A target band gap among crystals of space group P2_1/m

We're looking through 8 crystals of space group P2_1/m for a band gap of 3.295 eV, with a tolerance of 0.100 eV. The band gap of each candidate is calculated with LDA in VASP as we go. From earlier calculations we already know the formation energy of each candidate:

| candidate | formation energy (eV/atom) |
|---|---|
| AgBiO2 | -1.0217 |
| ThSe3 | -1.3292 |
| Ti2CoCu | -0.1925 |
| TiVCo2Si2 | -0.7992 |
| Mg2ZnO3 | -2.6331 |
| LaYO3 | -3.8744 |
| Hf2GeN4 | -1.2940 |
| PdPtSi2 | -0.6959 |

Here is what guides the choice: among crystals of space group P2_1/m, a higher formation energy mostly goes with a smaller band gap, going by earlier results. We start with Hf2GeN4, whose band gap comes out as 1.589 eV. This undershoots. The search turns to Mg2ZnO3, whose formation energy is lower at -2.6331 eV/atom. The result is 3.320 eV. So the search is over, since this crystal is the one being looked for.